Search over biaxial strain in the (10-10) plane for the target volume per atom of Si3N4 (P6_3/m)

The goal is the biaxial strain in the (10-10) plane that brings the volume per atom of Si3N4 (P6_3/m) to 10.35 Å³, with a tolerance of 0.02 Å³. The runs use MACE-MPA-0 in MACE 0.3.16. The available runs cover -2.4, -1.6, -0.8 and 0 % and no other settings.

Starting at -2.4 %, the calculation gives 10.25 Å³.

The value so far is too low. Since stretching a crystal usually gives it more volume, the search moves to -1.6 %, which gives 10.36 Å³. This value falls within the tolerance, and the search concludes.